**Memo: share of Se replaced by S needed to reach a target band gap for ZrHfSnSe6 (single layer)**

The task is to locate the share of Se replaced by S at which ZrHfSnSe6 (single layer) reaches a band gap of 0.41 eV, with a tolerance of 0.03 eV. Calculations were done with PBEsol in GPAW. Only the following settings can be checked: 0, 16.7, 66.7, 83.3 and 100 %.

A first calculation at 16.7 % returns 0.48 eV. Too high. With only one point the direction is unclear, so 0 % was tried next, giving 0.39 eV. That is within tolerance of the target, so the search stops here. An exact value of 0.41 eV would correspond to roughly 3.7 %, interpolated between runs.